Target electron affinity among films that contain gallium

We look among 9 films that contain gallium for an electron affinity of 3.72 eV within 0.05 eV, calculating one candidate after another with PBE in VASP. The table lists the band gap of every candidate, as known from earlier calculations.

```
candidate           crystal structure                    film  band gap (eV)
Ga4InAs5(11-20)                   R3m                   8.3 Å          1.032
ScAl2GaN4(010)                     Cm                   4.9 Å          1.672
CaGa2GeTe(11-20)               P6_3mc                   8.5 Å          0.292
Al2Ga3Sb5(100)                  I-4m2                   8.8 Å          0.590
Al2Ga2Sb3As(11-20)                R3m                   4.3 Å          1.367
GaInAs2(010)                       Cm                   8.4 Å          0.920
Ga2AsN(11-20)                    P3m1                   7.3 Å          0.552
Al2Ga2InAs5(010)                   Cm                   6.2 Å          0.414
Sc3Al2GaN6(11-20)                   –  9 Å, Ga at the surface          0.964
```

The choice is guided by earlier results for films that contain gallium: a larger band gap mostly means a smaller electron affinity.

Start with Ga4InAs5(11-20): 3.92 eV.

Too high, hence Al2Ga2Sb3As(11-20), with band gap 1.367 eV, which is larger. It gives 3.72 eV.

This crystal is therefore the answer, found after two runs.